Search across 12 crystals of three elements. Target longitudinal speed of sound: 4.112 km/s ± 0.100 km/s. Each candidate is run with MACE-MPA-0 in MACE 0.3.16.

Earlier calculations supply volume per atom for all candidates, listed below.

<table>
<tr><th>candidate</th><th>structure</th><th>volume per atom (Å³)</th></tr>
<tr><td>NiCuSn2</td><td>P3m1</td><td>18.43</td></tr>
<tr><td>FeCoNi2</td><td>Pmmm</td><td>11.21</td></tr>
<tr><td>Li2PbO3</td><td>Cmc2_1</td><td>12.99</td></tr>
<tr><td>Hf2AlC</td><td>P6_3/mmc</td><td>16.58</td></tr>
<tr><td>AlCuPt</td><td>P3m1</td><td>14.33</td></tr>
<tr><td>Ir3WO8</td><td>Immm</td><td>11.40</td></tr>
<tr><td>CdSnO3</td><td>R3c</td><td>12.84</td></tr>
<tr><td>MnZn3O4</td><td>Pm-3m</td><td>10.59</td></tr>
<tr><td>GaBP2</td><td>P-4m2</td><td>15.58</td></tr>
<tr><td>HfTi2N3</td><td>P-3m1</td><td>10.32</td></tr>
<tr><td>NbNi2Si2</td><td>I4/mmm</td><td>12.87</td></tr>
<tr><td>AlW4C3</td><td>P6_3/mmc</td><td>11.73</td></tr>
</table>

Among crystals of three elements, earlier results link a larger volume per atom to a lower longitudinal speed of sound in most cases. The search uses this to pick the next candidate. Run 1, MnZn3O4: 6.203 km/s. Result too high. Next candidate GaBP2, volume per atom 15.58 Å³, larger than before. Result 6.558 km/s. The result for GaBP2 moved away from the target, against the rule of thumb. Volume per atom is not all that counts. Result too high. Next candidate NiCuSn2, volume per atom 18.43 Å³, larger than before. Result 4.048 km/s. This crystal meets the target within tolerance. The search stops here.